# Target change in volume per atom search in silver-doped crystals

Goal: among 11 silver-doped crystals, find one with a change in volume per atom of −0.9 % within 0.2 %. Each candidate is calculated in turn with rVV10 using the unnamed plane-wave code. Earlier calculations give the distance to the site's neighbours of each candidate:

| candidate | crystal structure | defect | mean distance to neighbours (Å) |
|---|---|---|---|
| SnS2 | CdI2 type | Ag-doped, cell of 27 atoms | 2.5822 |
| As2Te3 | R-3m | Ag-doped, cell of 35 atoms | 2.8307 |
| Zn2In2S5 | R3m | Ag-doped, cell of 36 atoms | 2.5071 |
| PbO | Pbcm | Ag-doped, cell of 32 atoms | 2.2630 |
| GeBi2Te4 | R-3m | Ag-doped, cell of 28 atoms | 3.0873 |
| SnSe2 | CdI2 type | Ag-doped, cell of 27 atoms | 2.8182 |
| SnBiSbTe4 | C2/m | Ag-doped, cell of 42 atoms | 3.0894 |
| Sb2Te3 | R-3m | Ag-doped, cell of 35 atoms | 3.0629 |
| MoTe2 | P6_3/mmc | Ag-doped, cell of 24 atoms | 2.9705 |
| GeSb2Te4 | R3m | Ag-doped, cell of 28 atoms | 3.0699 |
| CuSiO3 | Pmma | Ag-doped, cell of 40 atoms | 2.0982 |

For silver-doped crystals, a larger distance to the site's neighbours has mostly gone with a smaller change in volume per atom in earlier results. The choice is guided by that.

Starting with Ag-doped GeBi2Te4 gives −2.9 %. That is too low, so a crystal with a smaller distance to the site's neighbours is next: Ag-doped SnS2, whose distance to the site's neighbours is 2.5822 Å. It gives −2.0 %. Since the result falls short of the target, Ag-doped PbO follows, with a smaller distance to the site's neighbours of 2.2630 Å, and yields −0.9 %. That matches the target of −0.9 %, so this is the crystal the search was looking for. Total: three runs.